**Screening films that contain scandium by ionisation energy**

This search goes through 12 films that contain scandium, calculating one ionisation energy at a time with revPBE in SIESTA, until one comes within 0.10 eV of 8.18 eV. The structures used here come from an earlier relaxation with PBEsol, not with the method of the present calculations.

Earlier calculations give the band gap for every candidate, as shown in the following table.

```
candidate        crystal structure                     film  band gap (eV)
Sc3AlIn2N6(100)               C2/m                   14.3 Å          0.454
Sc2O3(0001)                   R-3c                    7.1 Å          4.891
ScAlN2(11-20)                 P3m1                    8.3 Å          2.321
BaScIO2(100)                  Cmcm                    6.0 Å          2.551
ScN(110)                 rock salt                    6.3 Å          0.929
ScInN2(110)                 P4/mmm                    4.6 Å          0.188
YScInN3(001)                     –   10 Å, Y at the surface          0.702
Sc2InN3(001)                     –  10 Å, Sc at the surface          0.802
Sc4InN5(110)                  C2/m                   12.1 Å          0.974
ScZnAlO4(11-20)                R3m                    8.0 Å          3.369
YSc2AlN4(010)                   Cm                    7.9 Å          0.473
ScAlInN3(11-20)               P3m1                    9.4 Å          0.446
```

In earlier results for films that contain scandium, the band gap and the ionisation energy mostly rise together, so a larger band gap points to a higher ionisation energy. This guides the choice.

We begin with YScInN3(001). Its ionisation energy comes out as 2.34 eV. The value lies below the target. We therefore choose a crystal with a larger band gap, namely Sc2O3(0001) (4.891 eV), which gives 8.20 eV. That is close enough to 8.18 eV, and the search among the crystals is complete.